A target formation energy among crystals of space group I4mm

Among 14 crystals of space group I4mm, which one reaches a formation energy of -1.6451 eV/atom, within 0.1000 eV/atom? We calculate the formation energy with PBEsol in CP2K, candidate by candidate.

The candidates and their known mean atomic mass:

```
candidate,mean atomic mass (u)
LaIrPb3,190.5
ZrHfPb2O6,78.0
VW2Si3Ge3,80.1
LaCo2SiGe,71.5
KLaTiO4,41.4
SrPtSn3,127.8
RbLaTiO4,48.0
SrPtSi3,73.4
HfTiVN3,53.2
YMgGaO4,35.3
BaSr3Sb2O,94.2
NaLaTiO4,39.1
HfRuPb2O6,79.0
TiPbTeO2,82.9
```

Earlier results for crystals of space group I4mm show a trend. Those with a higher mean atomic mass mostly have a higher formation energy. We use this to guide the choice.

1. We start with HfRuPb2O6. The result is -1.8693 eV/atom.
2. Below the target, so we move to a higher mean atomic mass. TiPbTeO2 (82.9 u) yields -1.6088 eV/atom.

That crystal meets the target of -1.6451 eV/atom. The search ends after two runs.